Finding the biaxial strain in the (001) plane that gives BaSrZrTiO6 (F-43m) a wanted mean nearest-neighbour distance

At which biaxial strain in the (001) plane does BaSrZrTiO6 (F-43m) have a mean nearest-neighbour distance of 2.1872 Å, within 0.0020 Å? To find out, we run PBE calculations in ABINIT at several settings. Here the available settings are -2, -1, 0, +1 and +2 %, and results exist for no others.

Starting at 0 %, the result is 2.1772 Å.
The result up to now is too low. It is known that stretching a crystal usually moves its atoms apart, so the setting should be changed in that sense, and we therefore try +2 %, obtaining 2.1875 Å.
Since this lies within the tolerance of the target value, we stop here, having made two runs in total.
Interpolating between the runs, we estimate that a value of exactly 2.1872 Å would lie at about +1.94 %.